Calculations with tblite at the GFN1-xTB level are used to find the biaxial strain in the (001) plane at which Ti8CN3 (C222) has a density of 4.882 g/cm³ ± 0.007 g/cm³. The data set contains runs at 0, +1, +2 and +3 % and at no other settings.

Run 1: +3 %, result 4.743 g/cm³. +2 % is chosen next. The value so far is too low, and stretching a crystal usually lowers its density. The run with +2 % gives 4.791 g/cm³. A linear estimate based on the last two runs gives +0.1 %. The closest available setting is 0 %. It yields 4.884 g/cm³. That lies within the tolerance, so no further runs are made.